### Finding the biaxial strain in the (11-20) plane that gives HfNi2Sb (P6_3/mmc) the wanted volume per atom

The task is to find the biaxial strain in the (11-20) plane that brings the volume per atom of HfNi2Sb (P6_3/mmc) to 16.4 Å³, within 0.1 Å³, using MACE-MPA-0 in MACE. Here the choice is fixed in advance: a run is possible at -1.5, 0, +1.5 and +3 % and at no other setting.

The first run, at -1.5 %, gives 15.6 Å³. Here is the reasoning. The value is too low, and stretching a crystal usually gives it more volume. Following that, we pick 0 % and get 15.9 Å³. A straight line through the last two runs hits the target at about +2.5 %. The nearest available setting is +3 %, and there we get 16.4 Å³. Here the result is inside the tolerance, and the search is done after three runs.